Screening the formation energy of crystals of space group Pmm2 that contain sulfur

To find a crystal with a formation energy of −0.9704 eV/atom within 0.0900 eV/atom among 11 crystals of space group Pmm2 that contain sulfur, candidates are calculated one after another with PBE in VASP.

Earlier calculations provide the mean nearest-neighbour distance of all candidates, as summarized below.

| candidate | mean nearest-neighbour distance (Å) |
|---|---|
| CdHgSeS | 2.615 |
| GePbSeS | 2.742 |
| MgCd2SnS4 | 2.532 |
| Mg3HgSe2S2 | 2.523 |
| Ba2Ti2SO5 | 2.111 |
| ZnCd3Te2SeS | 2.602 |
| Zn2Hg2SeS3 | 2.448 |
| CaS3 | 2.494 |
| Ba2Ge2SO5 | 2.071 |
| Zr2SO3 | 2.102 |
| Mg2Zn2TeS3 | 2.449 |

The choice is guided by earlier results for crystals of space group Pmm2 that contain sulfur: in these, a larger mean nearest-neighbour distance mostly comes with a higher formation energy.

Calculation starts with Ba2Ge2SO5, whose formation energy comes out at −1.7435 eV/atom. The value is too low, which points to a larger mean nearest-neighbour distance. The next candidate, Ba2Ti2SO5 at 2.111 Å, gives −2.7081 eV/atom. With Ba2Ti2SO5, the result moved the wrong way, a sign that the mean nearest-neighbour distance does not determine everything. The search proceeds nonetheless. A value that is too low calls for a larger mean nearest-neighbour distance, so MgCd2SnS4, whose mean nearest-neighbour distance is 2.532 Å, is calculated next, giving −0.6788 eV/atom. A linear estimate from the last two results places the target near a mean nearest-neighbour distance of 2.472 Å. The closest remaining candidate is CaS3 (2.494 Å), which yields −0.8180 eV/atom. A value that is too high calls for a smaller mean nearest-neighbour distance, so Mg2Zn2TeS3, whose mean nearest-neighbour distance is 2.449 Å, is calculated next, giving −0.9503 eV/atom. This is the crystal sought, and the search ends.